This search looks for the share of C replaced by Ge that gives Si3Sn2C5 (P3m1) a lattice parameter c of 15.88 Å ± 0.20 Å. The runs are made with PBE in GPAW. The available settings are limited to 0, 60, 80 and 100 %.

At 0 %, the first calculation gives 13.60 Å. The first run used an end setting. Its result is too low. So the remaining candidates all lie on one side. The run at 80 % comes next. It yields 16.58 Å. By a straight line through the last two results, the target lies at about 61 %. The nearest setting available is 60 %. There the result is 15.93 Å. The result is close enough to the target. No further runs are needed.